Calculations with PBEsol, performed with GPAW, are used to establish at which pressure the density of KScSn2O6 (Amm2) comes to 5.54 g/cm³ within 0.03 g/cm³. The settings open to calculation are restricted to 0, 4, 8 and 16 GPa.

A value of 5.25 g/cm³ results from the first run, at 0 GPa.

The value obtained so far is too low. Since pressure raises the density, the next run is made at 4 GPa, which gives 5.40 g/cm³.

A linear estimate from the last two runs places the target at about 7.7 GPa. The run is therefore made at 8 GPa, the nearest available setting, and yields 5.54 g/cm³.

The tolerance is thereby met, and no further runs are needed.